LDA calculations in GPAW are used to find the biaxial strain in the (001) plane that gives ZrHf3O8 (C2/m) a mean nearest-neighbour distance of 2.0669 Å. A result within 0.0010 Å counts as a match. The choice of setting is limited to -3, -2, -1 and 0 %.

The first run, at −1 %, gives 2.0612 Å.

The value so far is too low. It is known that stretching a crystal usually moves its atoms apart. The next setting is therefore 0 %. It gives 2.0663 Å. This lies close enough to the target of 2.0669 Å. The search stops after two runs.